Among 9 crystals that contain copper, a crystal with a minimum direct gap of 2.685 eV, within 0.080 eV, is sought. Candidates are calculated one after another with HSE06, using VASP. Prior to these calculations, the structures had been relaxed with PBE+D3(BJ).

Values of mean atomic mass, already available for each candidate, are as follows.

| candidate | mean atomic mass (u) |
|---|---|
| CuI (wurtzite) | 95 |
| Cu2WS4 (P-42m) | 63 |
| GaCuBr4 (C2/m) | 75 |
| LiCuBr2 (P-4m2) | 58 |
| CuBiS2 (Pnma) | 84 |
| CuBiSbCl (P3m1) | 107 |
| CuAgCl2 (P-4m2) | 61 |
| Cu2BiSbO4 (P2_1/m) | 65 |
| CuCl (P4_2/ncm) | 49 |

Earlier results for crystals that contain copper show that those with a higher mean atomic mass mostly have a smaller minimum direct gap. This guides the choice of candidates.

The search starts with Cu2WS4, for which the calculation gives 2.584 eV. As the value is too low, a candidate with a lower mean atomic mass is selected, namely LiCuBr2, with 58 u. Its result is 3.522 eV. On a linear estimate from the last two results, the target corresponds to a mean atomic mass of about 62 u. The nearest remaining candidate is CuAgCl2, with 61 u. It gives 2.692 eV. The result matches the target of 2.685 eV within the tolerance, so this crystal is the one sought, found after three runs.